Which thickness of a film with (101) faces gives BaSrH4 (P4/mmm) a minimum direct gap of 2.21 eV, within 0.07 eV? We find out by calculation with HSEsol in VASP. These calculations use structures that were relaxed with PBE. Only the settings 3.5, 7.1, 10.6 and 14.1 Å are open to us.

At 7.1 Å, the first run yields 2.88 eV. The value lies above the target. One point does not fix the direction. So we try 10.6 Å next, which gives 2.37 eV. Right direction, not yet far enough. The run at 14.1 Å yields 2.17 eV. The target was 2.21 eV. This result lies within the tolerance, so we stop after three runs.

The runs above are summarized in the table below. They appear in the order in which they were made.

| thickness (Å) | minimum direct gap (eV) |
|---|---|
| 7.1 | 2.88 |
| 10.6 | 2.37 |
| 14.1 | 2.17 |